A crystal is sought among 10 crystals that contain aluminium whose maximum zone-centre phonon frequency without LO shift lies within 20 cm⁻¹ of 469 cm⁻¹. The candidates are calculated in turn with PBE+D3, run in CP2K 2026.2. The mean atomic mass of each candidate is known beforehand. The values are:

| candidate | structure | mean atomic mass (u) |
|---|---|---|
| AlGaIn2Sb4 | P-4m2 | 101.67 |
| Al2TeSe | R3m | 65.13 |
| Al4TeSeS2 | P3m1 | 47.33 |
| Al2CuAgS4 | I-4 | 44.20 |
| AlGaIn2Se6 | R3 | 80.02 |
| AlBSbN | P-6m2 | 43.39 |
| GaAlP2 | P3m1 | 39.66 |
| GaAlAs2 | P3m1 | 61.64 |
| GaAlSb2 | P3m1 | 85.06 |
| GaAlN2 | P3m1 | 31.18 |

For crystals that contain aluminium, earlier results suggest that a higher mean atomic mass usually comes with a lower maximum zone-centre phonon frequency without LO shift, so the choice follows that trend. The search begins with AlGaIn2Sb4, and the result is 307 cm⁻¹. This is too low, so a crystal with a lower mean atomic mass is taken next: GaAlSb2, with 85.06 u. It gives 313 cm⁻¹. A candidate with a lower mean atomic mass should bring the value up. The next one is Al2TeSe, whose mean atomic mass is 65.13 u, and it gives 446 cm⁻¹. From a linear estimate, the target corresponds to a mean atomic mass of roughly 61.68 u. We therefore calculate GaAlAs2, whose mean atomic mass of 61.64 u is nearest to this, and obtain 354 cm⁻¹. The result for GaAlAs2 moved away from the target, contrary to the rule of thumb. The mean atomic mass is therefore not all that determines the result. The search continues. Since the value falls short of the target, we turn to a crystal with a lower mean atomic mass, Al4TeSeS2 (47.33 u). Its result is 466 cm⁻¹. This matches the target of 469 cm⁻¹ within the tolerance. The crystal sought has been found.